Steering the mean nearest-neighbour distance of AlGaO3 (C2/m) with the biaxial strain in the (010) plane

At what biaxial strain in the (010) plane does the mean nearest-neighbour distance of AlGaO3 (C2/m) reach 1.855 Å, within 0.002 Å? Calculations with PET-MAD-S 1.6 in UPET answer the question. Runs were possible at a fixed set of values, namely -1.2, 0, +1.2 and +2.4 %.

A first run at 0 % returns 1.842 Å. So far the value is too low. Physics tells us that stretching a crystal usually moves its atoms apart. That points the search toward +1.2 %. The run there gives 1.854 Å. This meets the target closely enough, and the search ends.